Screening crystals that contain tellurium for a given maximum zone-centre phonon frequency without LO shift

Among 12 crystals that contain tellurium, we look for one with a maximum zone-centre phonon frequency without LO shift of 160.5 cm⁻¹, within 7.0 cm⁻¹. Each candidate is calculated in turn with PBE in VASP. The candidates and their mean nearest-neighbour distances, as found in earlier calculations, are these:

```
candidate    structure  mean nearest-neighbour distance (Å)
Zn2Cd2TeSe3       Pmm2                               2.5702
CdHgTeSe          Pmm2                               2.7560
InAuTe2           P3m1                               2.7912
Zn4Te2SeS         P3m1                               2.4900
Be2HgTe2S         P3m1                               2.3655
Sc2GeTe4         I-4m2                               2.9158
LiGaTe2          I-42d                               2.6904
ZnHgTeS           Pmm2                               2.5394
Zn2Hg3Te4Se         Cm                               2.6883
FeTeS           P2_1/c                               2.3947
Mg4Te3S          P-4m2                               2.6979
MgZn4Te5           R3m                               2.6866
```

Within crystals that contain tellurium, earlier results link a larger mean nearest-neighbour distance to a lower maximum zone-centre phonon frequency without LO shift in most cases. This points the search to the next candidate. Starting with FeTeS, we obtain a maximum zone-centre phonon frequency without LO shift of 336.4 cm⁻¹. Since the value exceeds the target, MgZn4Te5 follows, with a larger mean nearest-neighbour distance of 2.6866 Å. It yields 274.3 cm⁻¹. The last value is too high. A larger mean nearest-neighbour distance points to InAuTe2, at 2.7912 Å, which gives 160.6 cm⁻¹. That settles the search: this crystal is the one wanted.